Choice of a crystal with a prescribed volume per atom from crystals of space group R3

Which of 10 crystals of space group R3 comes to a volume per atom of 13.286 Å³, within 0.600 Å³? Calculations with PBEsol in SIESTA 5.4.2, made one candidate at a time, answer this. The mean atomic mass of each candidate is already known and is listed below.

```
candidate   mean atomic mass (u)
GaCuSiSnO6                 37.61
Co3PdSi4                   49.44
InCuGe2O6                  41.96
Li2ZrMoO6                  29.70
Mg2CdO3                    34.84
SrSiAs                     63.54
Co4Si3Ge                   49.08
LaFe2SbO6                  46.84
SrSiP                      48.89
SrSiSb                     79.16
```

The choice was guided by earlier results for crystals of space group R3, in which a higher mean atomic mass mostly came with a larger volume per atom.

I began with Li2ZrMoO6, which gave 10.733 Å³. The value was too low. Mg2CdO3 has a higher mean atomic mass (34.84 u) and gave 13.335 Å³. That places the crystal within the tolerance, and the search among the candidates ended there.